### A crystal with a target band gap from a set of crystals that contain calcium

Which of 10 crystals that contain calcium has a band gap of 2.329 eV within 0.100 eV is determined by HSE06 calculations in VASP, one candidate at a time. The underlying structures come from a prior relaxation with PBE.

The candidates, with their known mean atomic mass:

```
candidate         structure  mean atomic mass (u)
CaHgPbSe3               P-6                 114.1
CaTe              rock salt                  83.8
Ca2TeSe                R-3m                  71.7
CsCaBr3    cubic perovskite                  82.5
CaY2Se4              spinel                  76.3
CaPdF6                  R-3                  32.6
CaTa2O6               Fm-3m                  55.3
CaLa2SnO6               R-3                  53.3
Ca2SiCO6                R32                  21.6
Ca2NF                 P-3m1                  28.3
```

In crystals that contain calcium, earlier results link a higher mean atomic mass mostly to a smaller band gap. This trend guides which candidate comes next.

CaLa2SnO6 comes first and gives 5.449 eV. Since the value exceeds the target, CaHgPbSe3 follows, with a higher mean atomic mass (114.1 u) and a result of 0.716 eV. A straight line through the last two points meets the target at a mean atomic mass of about 93.4 u, so CaTe (83.8 u) is next. It gives 2.391 eV. At 2.391 eV, CaTe reaches the target of 2.329 eV. In total, three runs were needed.